Using PBEsol in the unnamed code, we search for the pressure at which the minimum direct gap of Cs2CuBiCl6 (Fm-3m) equals 2.09 eV within 0.02 eV. Runs are possible only at 0, 2, 4 and 8 GPa.

We start at 0 GPa and obtain 1.77 eV.

Since the first run, at an extreme setting, came out too low, settings on only one side are left. Next: 2 GPa, giving 1.89 eV.

The last two runs, joined by a straight line, point to about 5.3 GPa. The nearest setting available is 4 GPa, which gives 1.98 eV.

By a straight line through the last two points, the target lies near 6.4 GPa. At 8 GPa, the closest available, the result is 2.08 eV.

The target, 2.09 eV, is met within tolerance. Search complete.